Which share of Si replaced by Ge gives Si (P6_3/mmc) a lattice parameter a of 3.9153 Å, to within 0.0070 Å? We find out by calculating with LDA in CP2K. The runs are limited to 0, 12.5, 50, 87.5 and 100 %, and nothing in between.

At 12.5 %, our first calculation gives 3.8087 Å. We're below the target, but with a single run we can't tell which direction helps. So we run at 87.5 % and get 3.9158 Å. We are within the tolerance now, so we can stop. In total it takes two runs.